Searching crystals of two elements for a wanted bulk modulus

Which of these 15 crystals of two elements has a bulk modulus of 73.7 GPa, within 5.0 GPa? I calculated the bulk modulus one candidate at a time with AFQMC in the unnamed code with VASP 6.6.1. We already have the volume per atom for all candidates from earlier calculations:

| candidate | volume per atom (Å³) |
|---|---|
| MgTe (zinc blende) | 33.37 |
| BN (zinc blende) | 5.87 |
| K2O (antifluorite) | 21.62 |
| ScN (zinc blende) | 14.50 |
| Mg2C (antifluorite) | 13.37 |
| SiGe (zinc blende) | 21.14 |
| SnC (zinc blende) | 15.89 |
| PbF2 (fluorite) | 17.06 |
| AlAs (zinc blende) | 22.91 |
| CdTe (zinc blende) | 34.33 |
| MgO (rock salt) | 9.32 |
| InP (zinc blende) | 25.24 |
| GaAs (zinc blende) | 22.59 |
| BAs (zinc blende) | 13.63 |
| Li2O (antifluorite) | 8.04 |

Among crystals of two elements, a larger volume per atom has mostly gone with a lower bulk modulus in earlier results, so the search uses that as a guide.

Candidate 1 is AlAs, with a bulk modulus of 79.3 GPa. That's too high, so next is a crystal with a larger volume per atom: InP, at 25.24 Å³. It gives 76.9 GPa. This crystal fits the target of 73.7 GPa. The search ends here.